**Estimated Vickers hardness across crystals of space group Imm2: a targeted search**

This experiment searches 11 crystals of space group Imm2 for an estimated Vickers hardness of 5.10 GPa, with a tolerance of 0.10 GPa. The estimated Vickers hardness of each candidate is obtained separately with PBEsol in VASP. Values of mean nearest-neighbour distance from earlier calculations are given for all candidates in the table below.

```
candidate   mean nearest-neighbour distance (Å)
Ga3AsPN                                  2.2082
AlIn2SbP2                                2.5275
Ga3Sb2As                                 2.5212
B3AsP2                                   1.9691
Ga3As2P                                  2.3877
Al3AsPN                                  2.1818
Ga2InAs2P                                2.4485
Al2GaSb2P                                2.4709
Si2Ge3Sn                                 2.4290
Al5SbAs2P2                               2.4460
AlIn2P3                                  2.4240
```

For crystals of space group Imm2, previous results show that the estimated Vickers hardness is mostly lower where the mean nearest-neighbour distance is larger. The next candidate is chosen with this in mind.

First to be calculated is Al5SbAs2P2, with 5.82 GPa. Too high. Moving to a larger mean nearest-neighbour distance, the search takes Al2GaSb2P, whose mean nearest-neighbour distance is 2.4709 Å, and obtains 5.11 GPa. The crystal sought has thus been found, and the search is complete.